**Selecting from films with (001) faces a crystal of given surface energy**

Which of 10 films with (001) faces attains a surface energy of 0.97 J/m², within a tolerance of 0.06 J/m²? Candidates are calculated in turn, at the PBEsol level in VASP 6.6.1. Earlier calculations give the mean nearest-neighbour distance of each candidate, as listed in the table below.

| candidate | crystal structure | film | mean nearest-neighbour distance (Å) |
|---|---|---|---|
| PbS(001) | rock salt | 8.8 Å | 2.8542 |
| Al2Ni(001) | Immm | 8.0 Å | 2.5435 |
| PdPtTe4(001) | P2_1/c | 13.3 Å | 2.6839 |
| ZrSi2(001) | Fddd | 11.2 Å | 2.5680 |
| PtSi(001) | Pnma | 8.9 Å | 2.3988 |
| MgNiTe4(001) | P2_1/c | 6.7 Å | 2.5876 |
| Hf2Ti3N5(001) | Immm | 15.3 Å | 2.1197 |
| SrIn2Pt(001) | Cmcm | 11.8 Å | 2.8323 |
| Li2AgSn2(001) | I4_1/amd | 9.9 Å | 2.7250 |
| HfSi2(001) | Cmcm | 5.5 Å | 2.5246 |

The choice is guided by earlier results for films with (001) faces, in which the surface energy is mostly lower where the mean nearest-neighbour distance is larger.

First in line is ZrSi2(001), with a calculated surface energy of 1.87 J/m².

As the result exceeds the target, the next candidate should have a larger mean nearest-neighbour distance. SrIn2Pt(001), with 2.8323 Å, yields 1.00 J/m².

The target of 0.97 J/m² is matched to within the tolerance, and the search among the crystals stops here.